**Which biaxial strain in the (111) plane gives ScAl3 (Cu3Au type) the wanted Fermi velocity**

I looked for the biaxial strain in the (111) plane at which the Fermi velocity of ScAl3 (Cu3Au type) comes to 6.85 ×10⁵ m/s, within 0.02 ×10⁵ m/s, using WC in FLEUR. These values rest on structures relaxed with PBEsol. We can only run the calculations at 0, +0.8, +1.6 and +2.4 %.

At 0 %, the first run gives 7.17 ×10⁵ m/s. With the first run at the limit of the range giving a value that was too high, every remaining setting lies on one side of it. Next in line was +0.8 %, which gave 7.04 ×10⁵ m/s.

A linear estimate through the last two runs gives about +1.97 %. +1.6 % is the nearest setting there, with 6.86 ×10⁵ m/s. This lies within the tolerance of the target, which ends the search.

Below is each run mentioned so far, in the sequence in which it was carried out.

```
strain (%),mean Fermi velocity (×10⁵ m/s)
0,7.17
0.8,7.04
1.6,6.86
```